## Picking one of the crystals that contain boron to match a transverse speed of sound

Target: transverse speed of sound equal to 10.5 km/s within 0.1 km/s, among 9 crystals that contain boron. Method PBEsol, code VASP 6.6.1, one candidate per run.

Candidates with their known mean atomic mass:

```
candidate         mean atomic mass (u)
B6Sb (R-3m)                      26.66
Al3In2BN6 (P1)                   33.79
Sc2InBN4 (P2/m)                  33.95
MgSnB2O6 (R-3)                   26.06
BN (zinc blende)                 12.41
InBSb2 (P3m1)                    92.29
LuZr2B6 (R-3m)                   46.92
B3SbAsP (Cm)                     43.35
Al5BN6 (P31m)                    19.15
```

Among crystals that contain boron, a higher mean atomic mass has mostly gone with a lower transverse speed of sound in earlier results, so the search uses that.

The calculated transverse speed of sound of InBSb2, the first candidate, is 1.9 km/s. That is below target. Next is BN, with a lower mean atomic mass of 12.41 u. Result: 10.5 km/s. This crystal meets the target within the tolerance. Total: two runs.